At which biaxial strain in the (010) plane does the mean nearest-neighbour distance of SrCu2N2 (P2/m) reach 2.0256 Å, within 0.0008 Å? PBEsol calculations in VASP answer this. Calculations are available only at -1.5, -0.75, 0, +0.75 and +1.5 %.

Starting at 0 %, the run gives 2.0300 Å.

So far the value is too high. It is known that stretching a crystal usually moves its atoms apart. Accordingly -0.75 % is tried next and yields 2.0259 Å. This value is close enough to 2.0256 Å, so no further runs are needed. Total: two runs.